**Step by step: reaching a chosen mean nearest-neighbour distance in AlN (P6_3/mmc) by changing the strain along [0001] under uniaxial stress**

Here we search for the strain along [0001] under uniaxial stress that gives AlN (P6_3/mmc) a mean nearest-neighbour distance of 1.8869 Å, with a tolerance of 0.0010 Å, by running MACE-MPA-0+D3(BJ) calculations in MACE 0.3.16. Runs are available at -2.4, -1.2, 0, +1.2 and +2.4 % and at no other settings.

The first run, at 0 %, gives 1.8924 Å. That is too high. With one run we cannot yet tell which way to go, so we try −1.2 % next and get 1.8977 Å. Drawing a straight line through the last two results, we expect the target near +1.2 %. We run at +1.2 %, the closest setting we can use, and get 1.8875 Å. This lies within the tolerance, so we are done.